To find a crystal with a density of 4.6 g/cm³ within 0.1 g/cm³ among 10 crystals of four elements, candidates are calculated one after another with SevenNet-0 in SevenNet 0.13.0. The search can draw on the mean atomic mass, which is known for every candidate:

| candidate | structure | mean atomic mass (u) |
|---|---|---|
| ZnCd2WN4 | Pc | 66.26 |
| ZrVIrSi2 | I-4m2 | 78.11 |
| In4Ni6AgPd | Pmm2 | 85.48 |
| HfIn2GeO7 | Cm | 53.89 |
| Sr2ZrRuO6 | I4/m | 46.35 |
| Sr2TaBiO6 | Pmm2 | 66.12 |
| Sc4AlGaN6 | P4/nmm | 30.05 |
| Mg2GeSnO6 | R3 | 33.59 |
| TiNbPb2O6 | I4mm | 65.12 |
| LuYV2O8 | I-4 | 41.15 |

The choice is guided by earlier results for crystals of four elements: in these, a higher mean atomic mass mostly comes with a higher density. For HfIn2GeO7, the first candidate, the result is 6.2 g/cm³. The next candidate, Mg2GeSnO6, has a lower mean atomic mass of 33.59 u, chosen because the last result was too high. Its result is 5.1 g/cm³. Since the result exceeds the target, the next choice is Sc4AlGaN6, whose mean atomic mass of 30.05 u is lower. It yields 4.6 g/cm³. This crystal meets the target of 4.6 g/cm³, so the search ends after three runs.